Task: among 13 crystals of space group P-3m1, find one whose mean nearest-neighbour distance is 2.84 Å, within 0.03 Å. The mean nearest-neighbour distance comes from PBEsol calculations in Quantum ESPRESSO, done one at a time.

For each candidate, the mean atomic mass is already available:

| candidate | mean atomic mass (u) |
|---|---|
| MgBe2As2 | 38.43 |
| ScInAg2O4 | 54.94 |
| AlCu2Ag | 65.49 |
| MgZnCdO3 | 41.68 |
| In3Ag2 | 112.04 |
| In3Ni2 | 92.37 |
| Mn6Fe3Si2Ge | 52.16 |
| Sn3Te2S | 107.23 |
| Cs2ZrF6 | 52.34 |
| Zr4Al2CO | 55.86 |
| CaBe2N2 | 17.22 |
| LaYSc2O6 | 41.37 |
| Ba3MgNb2O9 | 51.07 |

Previous results for crystals of space group P-3m1 suggest a link: a higher mean atomic mass mostly comes with a larger mean nearest-neighbour distance. The choice of candidates follows this.

1. The first candidate is Zr4Al2CO. Its mean nearest-neighbour distance comes out as 2.44 Å.
2. The value lies below the target, so the next candidate needs a higher mean atomic mass. In3Ni2, with 92.37 u, gives 2.61 Å.
3. That is too low, so the next candidate has a higher mean atomic mass: In3Ag2, with 112.04 u. It gives 2.84 Å.

The result meets the target value 2.84 Å. This crystal is the one sought, found after three runs.